**Dependence of the density of Ni3Si (Cu3Au type) on biaxial strain in the (110) plane**

The aim is to find the biaxial strain in the (110) plane at which the density of Ni3Si (Cu3Au type) reaches 8.218 g/cm³, within 0.020 g/cm³. This is determined by calculations with r2SCAN in GPAW. Only the settings -2, -1, 0, +1 and +2 % can be used for the runs.

An initial calculation at 0 % resulted in 8.113 g/cm³. It is known that stretching a crystal usually lowers its density. Because the current value is too low, -2 % was chosen next, and it yielded 8.308 g/cm³. A linear estimate from the last two results places the target near -1.1 %. The closest available setting is -1 %, which gave 8.214 g/cm³. The target of 8.218 g/cm³ is thereby met within the tolerance, and the search was stopped.